For Ti (hcp), the biaxial strain in the (0001) plane is sought at which the maximum zone-centre phonon frequency without LO shift equals 192.06 cm⁻¹ within a tolerance of 1.00 cm⁻¹. The maximum zone-centre phonon frequency without LO shift is calculated with r2SCAN using the unnamed plane-wave code. Calculations are available only at -2.4, -1.6, -0.8 and 0 %.

The search begins at 0 %, where the result is 169.93 cm⁻¹. A value that is too low at the very edge of the range leaves only one direction open. Accordingly, -0.8 % is tried next, with a result of 172.30 cm⁻¹. The change was in the right direction, though insufficient. Continuing further, a run at -1.6 % gives 181.12 cm⁻¹. A straight line through the two most recent results suggests the target near -2.59 %. The closest available setting is at -2.4 %, and there the value is 191.93 cm⁻¹. The value is thus close enough to the target of 192.06 cm⁻¹, and the search concludes.

All runs are listed in the following table in the order of their execution.

```
strain (%)  max. phonon at Γ, no LO shift (cm⁻¹)
0                                         169.93
-0.8                                      172.30
-1.6                                      181.12
-2.4                                      191.93
```